Our goal is an electron affinity of 3.07 eV, within 0.05 eV, among 13 films that contain selenium. We run PBE in SIESTA 5.4.2 on one candidate at a time. The geometries come from an earlier relaxation with PBEsol.

From earlier calculations we already know the band gap of every candidate. The values are collected here:

| candidate | crystal structure | film | band gap (eV) |
|---|---|---|---|
| Pb5SeS4(11-20) | R-3m | 8.4 Å | 1.2 |
| Zn3W3Se4O8(001) | – | 7 Å, Se at the surface | 0.3 |
| Zn5TeSe2S2(11-20) | R3m | 4.0 Å | 3.2 |
| PdPtSe4(010) | P2_1/c | 5.9 Å | 1.0 |
| Cd5Te4Se(010) | R3m | 4.5 Å | 2.3 |
| Ag8SeO3(111) | – | 11 Å, Se at the surface | 0.7 |
| InAuSe2(11-20) | R3m | 4.3 Å | 1.9 |
| Zn5TeSe3S(010) | Imm2 | 6.0 Å | 1.8 |
| HgCdSe2(11-20) | P3m1 | 4.3 Å | 2.1 |
| Cd3HgTe3Se(11-20) | R3m | 6.8 Å | 1.5 |
| Cd2Pb3Te4Se(11-20) | R-3m | 4.4 Å | 1.2 |
| Pb2TeSe(010) | Pmc2_1 | 15.0 Å | 0.4 |
| HgPb3Te3Se(010) | Amm2 | 12.1 Å | 1.1 |

We can use a trend from earlier results here. For films that contain selenium, those with a larger band gap mostly have a smaller electron affinity.

1. For Pb5SeS4(11-20), the first crystal we try, the result is 3.25 eV.
2. Too high. We pick Cd3HgTe3Se(11-20), whose band gap is larger at 1.5 eV, and obtain 3.58 eV.
3. The result for Cd3HgTe3Se(11-20) breaks the rule of thumb, a reminder that the band gap is not the only factor. The search continues. We are above the target. The next crystal, HgCdSe2(11-20), has a larger band gap (2.1 eV) and gives 3.46 eV.
4. The value is above the target, so we go to a larger band gap. Cd5Te4Se(010), with 2.3 eV, gives 3.04 eV.

Its value is close enough to 3.07 eV, which makes it the crystal we wanted. The search took four runs.